The task is to find the strain along [11-20] under uniaxial stress at which the density of GaIn5N6 (P3m1) reaches 6.730 g/cm³, within 0.006 g/cm³. Calculations with PBEsol in SIESTA answer it. The search is limited to -3, -2, -1 and 0 %. Runs cannot be made at any other setting.

The opening run uses 0 %. It yields 6.660 g/cm³.

So far the result is too low. Since stretching a crystal usually lowers its density, the search moves to -1 %. That run gives 6.686 g/cm³.

A straight line through the last two runs reaches the target at about -2.7 %. The nearest available setting is -3 %. It gives 6.742 g/cm³.

The target falls between the values at -3 % and -1 %. The next run goes in between, at -2 %. The result is 6.713 g/cm³.

No available setting reaches 6.730 g/cm³ within the tolerance. The target lies between the results of -3 % and -2 %, which are neighbours. Of these, -3 % is closer, at 6.742 g/cm³. The line joining the two results meets the target at about -2.6 %.